We look for the strain along [110] under uniaxial stress that gives Ba2ScNbO6 (P4/mmm) a minimum direct gap of 0.58 eV, to within 0.01 eV, using PBEsol in VASP 6.6.1. We can run the calculations only at 0, +1, +2 and +3 %.

We begin with 0 %, which yields 0.66 eV. Since the first run already uses an extreme setting and its value is too high, the search can only move one way. +1 % is next and gives 0.62 eV.

A straight line through the last two runs reaches the target at about +2.0 %. The nearest available setting is +2 %, and it gives 0.58 eV. That lies close enough to 0.58 eV, and the search ends after three runs.